The search covers 15 crystals that contain bromine, looking for one with a minimum direct gap of 0.4 eV, within 0.1 eV. Each candidate is calculated separately with PBE in the unnamed code. The table shows the formation energy for every candidate, taken from earlier calculations.

```
candidate     structure  formation energy (eV/atom)
CsKPtBr3Cl3         R3m                     −1.1986
CsBa2AsBr2        P-6m2                     −1.6500
CsTlPtBr3Cl3        R3m                     −0.9938
SrHgPBr            Pmm2                     −0.8986
Cs3Na2Br5        I4/mmm                     −1.6880
CsTlBrF2           Imm2                     −1.8796
Ca2BrCl3          P-6m2                     −2.2119
LiBr          rock salt                     −1.6135
K3IBr2            P-3m1                     −1.7506
Cs3La3Si2Br4         Cc                     −1.1155
Rb3Na2Br5        I4/mmm                     −1.7035
K2Li2AsBr           R3m                     −0.7463
Cs2RbBr3         I4/mmm                     −1.8603
Rb2Li2AsBr          R3m                     −0.6854
CsKPdBr4           Pmmm                     −1.2866
```

The search is guided by earlier results for crystals that contain bromine, in which a higher formation energy usually came with a smaller minimum direct gap.

The search starts with SrHgPBr, whose minimum direct gap turns out to be 1.0 eV. The value is above the target, so the next choice is K2Li2AsBr, with a higher formation energy of −0.7463 eV/atom, and it gives 0.4 eV. That is close enough to the target to end the search, after two runs, with this crystal.